### A search among crystals that contain gallium for a crystal with a given band gap

We look for a crystal among 14 crystals that contain gallium whose band gap is 2.503 eV, to within 0.100 eV. Each candidate is calculated separately with r2SCAN, using VASP 6.6.1.

The table below lists the formation energy of each candidate, known from earlier calculations.

| candidate | formation energy (eV/atom) |
|---|---|
| Al3Ga2Sb4As (Cm) | -0.2867 |
| Ga2BiSe4 (P4/nnc) | -0.6372 |
| AlGaIn8Sb10 (Cm) | -0.2361 |
| YScGa2N4 (I-4) | -1.1385 |
| AlGaIn2P4 (P-4m2) | -0.4810 |
| Al3GaPN3 (Cm) | -1.0062 |
| Ga2AsN3 (R3) | 0.0670 |
| GaIn2N3 (I-4m2) | -0.2563 |
| GaAgTe2 (P3m1) | -0.1412 |
| GaAgTe2 (P-42_1m) | -0.0912 |
| Sc3Ga5N8 (P3m1) | -1.0703 |
| SrGaSi (Pmma) | -0.4962 |
| GaSi (wurtzite) | 0.3146 |
| GaIn2S3 (Immm) | -0.5043 |

The choice is guided by earlier results for crystals that contain gallium. In those, crystals with a higher formation energy mostly show a smaller band gap.

The first calculation, for Ga2BiSe4, gives 2.366 eV. Too low. The next candidate should have a lower formation energy, so we take Al3GaPN3, whose formation energy is -1.0062 eV/atom. Result: 0.753 eV. Contrary to the rule of thumb, Al3GaPN3 took us further from the target. The formation energy evidently does not decide everything, and the search goes on. Since we are below the target, we move to a lower formation energy. YScGa2N4, at -1.1385 eV/atom, gives 2.924 eV. From a linear estimate through the two most recent results, the target should lie at a formation energy of about -1.1128 eV/atom. The next candidate is Sc3Ga5N8, with -1.0703 eV/atom, and it gives 2.448 eV. That meets the target of 2.503 eV, so the search stops with this crystal.